At which biaxial strain in the (0001) plane does the minimum direct gap of AlGaO3 (R3c) reach 4.684 eV, to within 0.040 eV? We answer this with r2SCAN calculations in the unnamed code. Only the settings 0, +1.2, +2.4 and +3.6 % are available for runs.

The search begins with a run at +2.4 %, which gives 4.355 eV. Too low so far, and with one point the direction is unknown. The run at 0 % gives 4.899 eV. From the last two runs, a linear estimate places the target at about +0.9 %. At +1.2 %, the nearest available setting, we obtain 4.678 eV. That is within the tolerance, which ends the search after three runs.